# Tuning the volume per atom of Cs2Pb2I3Br3 (Pmmm) through the pressure

For Cs2Pb2I3Br3 (Pmmm), we look for the pressure that brings the volume per atom to 43.550 Å³, allowing a deviation of 0.200 Å³, and we do so by running PBEsol calculations in the unnamed plane-wave code. The only settings at which we can run the calculation are 0, 0.5, 1 and 2 GPa.

The search opens with a run at 0 GPa, which gives 44.676 Å³. So far the result is too high. Physics tells us that pressure lowers the volume per atom, and following that hint we move to 1 GPa, where the value comes out at 42.623 Å³.

A linear estimate from the last two runs places the target near 0.55 GPa. The nearest setting we can use is 0.5 GPa, and there the calculation gives 43.577 Å³. Since this is within the tolerance of the target, the search ends at this point.